**Finding the biaxial strain in the (001) plane that gives In2CdSnSb4 (Cm) the desired density**

At which biaxial strain in the (001) plane does the density of In2CdSnSb4 (Cm) come to 5.75 g/cm³, within 0.01 g/cm³? The question was answered with PBEsol calculations carried out in VASP 6.6.1. Runs are available at -0.75, 0, +0.75 and +1.5 % and at no other settings, which means the setting in question can only be one of these.

The search begins at +1.5 %, where the result is 5.62 g/cm³. It is known that stretching a crystal usually lowers its density. With the current value too low, this pointed the search toward +0.75 %, and the run there gave 5.66 g/cm³. Drawing a straight line through the two most recent points puts the target at roughly −0.94 %, and the run at −0.75 %, the nearest available setting, yields 5.75 g/cm³. After three runs, the setting −0.75 % gives 5.75 g/cm³ and thus meets the target of 5.75 g/cm³.